We sought the pressure at which the lattice parameter c of BeAl (WC type) reached 3.9832 Å to within 0.0060 Å, using PBE calculations in Quantum ESPRESSO. Only the settings 0, 2, 4, 6 and 8 GPa were accessible to the calculations.

The search began at 0 GPa, with a result of 4.0392 Å.

The result so far was too high. It is known that pressure usually shortens the lattice parameters, so 4 GPa was chosen next and gave 3.9791 Å.

This met the target of 3.9832 Å within the tolerance after two runs in total.

By interpolation, the setting for exactly 3.9832 Å was about 3.73 GPa.